Which of 9 crystals of space group P4/mmm has a longitudinal speed of sound of 4.85 km/s, within 0.08 km/s? The longitudinal speed of sound is calculated for one candidate at a time with LDA in GPAW. For all candidates, the mean atomic mass is known beforehand:

| candidate | mean atomic mass (u) |
|---|---|
| NbCo2Rh | 78.42 |
| Ba2ZrPbO6 | 66.91 |
| HfIr | 185.36 |
| VIr | 121.58 |
| CuIr | 127.88 |
| VGa | 60.33 |
| Ga2NiRu | 74.80 |
| Al2CoIr | 76.28 |
| ZrVC2 | 41.55 |

In earlier results for crystals of space group P4/mmm, the longitudinal speed of sound is mostly lower when the mean atomic mass is higher. This is used to choose the next candidate.

For HfIr, the first candidate, the longitudinal speed of sound comes out as 4.21 km/s. The value is below the target, so CuIr comes next. Its mean atomic mass, 127.88 u, is lower, and its result is 4.83 km/s. This crystal meets the criterion, so no further candidates are checked.